This workflow looks for the pressure that brings the lattice parameter a of AlCo (CsCl type) to 2.821 Å, with a tolerance of 0.001 Å. The calculations use PBE in VASP. Calculations are possible at 0, 1.5, 3 and 6 GPa. Settings in between these values are not covered.

At 0 GPa, the first calculation gives 2.851 Å. The next setting follows from the fact that pressure usually shortens the lattice parameters. Since the value so far is too high, the run is made at 3 GPa, and the result is 2.836 Å.

The last two results define a straight line that reaches the target at about 6.0 GPa. Since the closest setting available is 6 GPa, the next run uses it and gives 2.821 Å. The search is complete after three runs, because this value is within the tolerance.